A search was made for the pressure at which the effective hole mass of K2NaAsCl6 (Fm-3m) equals 2.08 mₑ to within 0.01 mₑ, using r2SCAN+D3(BJ) as implemented in GPAW. Only the settings 0, 1, 2 and 4 GPa can be examined, as the runs are restricted to these values.

Starting at 0 GPa, the calculation gives 2.22 mₑ.
With the first run placed at one end of the range of settings and its result too high, the remaining candidates all lay on one side, and the following run, at 2 GPa, gave 2.08 mₑ.
This lies within the tolerance, and the search ended there.